# Si3Ge (Fmm2): adjusting biaxial strain in the (100) plane to reach a given strain normal to the plane

The task in this entry is to find the biaxial strain in the (100) plane at which the strain normal to the plane of Si3Ge (Fmm2) comes to −0.5 %, with a tolerance of 0.1 %. I use PET-MAD-S 1.6 in UPET. I can only run calculations at the following settings: -2, -1, +1 and +2 %.

The first run, at −2 %, gives 1.1 %.

Because a crystal that is stretched in a plane usually gets thinner across it, a value that is too high tells me which side to search. I choose +1 % and obtain −0.5 %.

The result falls inside the tolerance, and I stop the search at this point.